## ZrCl (single layer): setting the mean nearest-neighbour distance by biaxial strain in its plane

Using VASP with r2SCAN, we look for the biaxial strain in its plane at which the mean nearest-neighbour distance of ZrCl (single layer) comes to 2.635 Å, to within 0.001 Å. Runs are possible only at -0.8, 0, +0.8 and +1.6 %.

The search begins at 0 %, with a result of 2.639 Å. So far the result is too high. Because stretching a crystal usually moves its atoms apart, the search turns to -0.8 %. The run there gives 2.635 Å. The target of 2.635 Å is met within the tolerance, and the search is complete after two runs.